## Tuning the mean nearest-neighbour distance of Ga2In2SbP3 (Amm2) by strain along [100] under uniaxial stress

This search finds the strain along [100] under uniaxial stress for which Ga2In2SbP3 (Amm2) reaches a mean nearest-neighbour distance of 2.4686 Å, with a tolerance of 0.0007 Å. Runs use r2SCAN in VASP. The available settings are limited to -2.4, -1.6, -0.8 and 0 %. No other values can be run.

Run 1 is at -1.6 %: 2.4597 Å.

The value is too low. Since stretching a crystal usually moves its atoms apart, the next run uses 0 %, which gives 2.4690 Å. With this result inside the tolerance, the search ends. It took two runs.